# Locating the thickness of a film with (001) faces that yields a desired mean nearest-neighbour distance for TiCoSi (Pnma)

For TiCoSi (Pnma), we vary the thickness of a film with (001) faces until the mean nearest-neighbour distance matches 2.369 Å to within 0.001 Å, calculated with PBE in VASP. Only the settings 3.4, 6.9, 10.3 and 13.8 Å are admissible for the calculations.

At 10.3 Å, the initial calculation yields 2.363 Å. Too low, but a single point leaves the direction open, so a second run follows at 6.9 Å. It yields 2.360 Å.

The last step went the wrong way, so 13.8 Å, on the other side, is next. It gives 2.369 Å. No further adjustment is required, as this result meets the tolerance.